## Selection of a crystal with a target minimum direct gap from crystals of space group I-42m

The question is which of 11 crystals of space group I-42m has a minimum direct gap of 2.51 eV, within 0.20 eV. Candidates were calculated one after another with HSE06 using the unnamed plane-wave code. The structures used had been relaxed beforehand with r2SCAN. The mean atomic mass of each candidate is already known and is listed below.

| candidate | mean atomic mass (u) |
|---|---|
| Be3CdO4 | 25.43 |
| LaScGa2O6 | 41.93 |
| MgGa2SiN4 | 30.98 |
| AlAgHg2Te4 | 130.80 |
| Mg2GaAgSe4 | 67.76 |
| LaLuSc2O6 | 49.98 |
| ZnGa2GeN4 | 41.69 |
| AlAgHg2Se4 | 106.49 |
| Zn2AlAgSe4 | 72.69 |
| Cu2ZnSnSe4 | 78.38 |
| Li3PS4 | 22.50 |

In the search, use was made of the tendency, seen in earlier results for crystals of space group I-42m, of a higher mean atomic mass to go mostly with a smaller minimum direct gap.

First, Li3PS4 was calculated, yielding a minimum direct gap of 4.03 eV.

As the value exceeded the target, LaLuSc2O6, whose mean atomic mass is higher at 49.98 u, was calculated next and gave 4.88 eV.

For LaLuSc2O6, the value departed from the target, showing that the mean atomic mass is not all that matters. The search went on. A crystal with a higher mean atomic mass was needed after this high value, and AlAgHg2Se4, at 106.49 u, was calculated, giving 0.96 eV.

A straight line through the last two results places the target at a mean atomic mass of about 84.15 u. Of the remaining candidates, Cu2ZnSnSe4 comes nearest (78.38 u), and it gave 0.62 eV.

Contrary to expectation, the result for Cu2ZnSnSe4 lies further from the target, so the mean atomic mass alone is not decisive. Further candidates were then calculated. As the value fell short of the target, Mg2GaAgSe4, whose mean atomic mass is lower at 67.76 u, was calculated next and gave 2.49 eV.

This crystal was therefore identified as the one sought, after five runs.